The task is to find the strain along [0001] under uniaxial stress at which Zn5Se2S3 (R3m) has a volume per atom of 20.71 Å³, within 0.01 Å³. I use r2SCAN in VASP for the calculations. Keep in mind that the calculations cover just -2.25, -1.5, -0.75 and 0 %. Values in between were not computed.

Starting at 0 %, I obtain 20.79 Å³. With the value too high, I look at what we know: stretching a crystal usually gives it more volume. This points me to -1.5 %, and that run gives 20.62 Å³. A straight line through the last two runs reaches the target at about -0.71 %. The nearest setting available is -0.75 %, and it gives 20.71 Å³. This meets the target of 20.71 Å³ within the tolerance, and the search stops.

Here are all of these runs in one table, in the order I carried them out.

| strain (%) | volume per atom (Å³) |
|---|---|
| 0 | 20.79 |
| -1.5 | 20.62 |
| -0.75 | 20.71 |